Screening crystals that contain aluminium by effective hole mass

The question is which of 12 crystals that contain aluminium has an effective hole mass of 0.80 mₑ, within 0.07 mₑ. The effective hole mass is calculated with LAK in VASP 6.6.1, one candidate at a time. The crystal structures had been relaxed with PBE before these calculations. The band gap for each candidate, from earlier calculations:

| candidate | structure | band gap (eV) |
|---|---|---|
| Al3Ga2AsP4 | R3m | 1.9 |
| Sc2AlN3 | Immm | 1.2 |
| ScAl2InN4 | I-4 | 3.2 |
| ScTa2AlO8 | Imm2 | 3.4 |
| Sc3AlN4 | R-3m | 0.9 |
| LaAl2BiO6 | R32 | 3.4 |
| ScAlInN3 | Cm | 2.4 |
| YScAlN3 | P3m1 | 1.0 |
| Al2CuAuO4 | P-6m2 | 1.5 |
| AlGaSnO5 | P2/m | 2.9 |
| Al3As2P | Imm2 | 2.2 |
| Al2Ga3As5 | I-4m2 | 1.6 |

In earlier results for crystals that contain aluminium, the effective hole mass was mostly larger where the band gap was larger. I took this as the guide for the search.

I started with Al2Ga3As5. Its effective hole mass comes out as 0.20 mₑ. Below the target. Al3As2P has a larger band gap, 2.2 eV, and gives 0.32 mₑ. Since the value is too low, the next choice is ScAlInN3, whose band gap is larger at 2.4 eV. The result is 0.77 mₑ. That meets the target of 0.80 mₑ, and the search stops after three runs.